To find a crystal with a density of states near the Fermi level of 0.490 states/eV per atom (within 0.020 states/eV per atom) among 10 crystals that contain ruthenium, I ran rSCAN calculations in VASP, one candidate after another. These calculations start from structures relaxed earlier with PBEsol. The mean atomic mass of each candidate, which was already available, is shown in the table that follows.

| candidate | structure | mean atomic mass (u) |
|---|---|---|
| Zr2VRu3Si3 | Amm2 | 69.0 |
| Co4NiRu3 | Amm2 | 74.7 |
| AlRuBi2O6 | R-3 | 64.2 |
| RuWO5 | I4mm | 52.1 |
| CuRu3 | R-3m | 91.7 |
| Fe2RuBiO6 | R3 | 51.8 |
| La2ScRuO6 | Fm-3m | 52.0 |
| HfNiRuSi2 | I-4m2 | 78.9 |
| Al4NiRu | R-3m | 44.6 |
| Ni2RuSi6 | I4/mmm | 43.0 |

I chose candidates with one trend in mind: in earlier results for crystals that contain ruthenium, those with a higher mean atomic mass tend to have a higher density of states near the Fermi level.

I started with Ni2RuSi6, which came out at 0.283 states/eV per atom. Being below the target, this pointed towards a higher mean atomic mass, so I took La2ScRuO6 next, with a mean atomic mass of 52.0 u, and got 0.310 states/eV per atom. Too low, so I moved to a crystal with a higher mean atomic mass, namely AlRuBi2O6 (64.2 u), which gave 0.402 states/eV per atom. Fitting a straight line to the last two results gives a mean atomic mass of 75.9 u or so for the target. Among the rest, Co4NiRu3 is closest at 74.7 u, and its value came to 0.860 states/eV per atom. Going by a straight line through the last two results, the target should lie at a mean atomic mass near 66.2 u. I chose Zr2VRu3Si3 (69.0 u), the closest of those not yet tried, and got 0.493 states/eV per atom. This crystal fits the target, so no further candidates needed checking.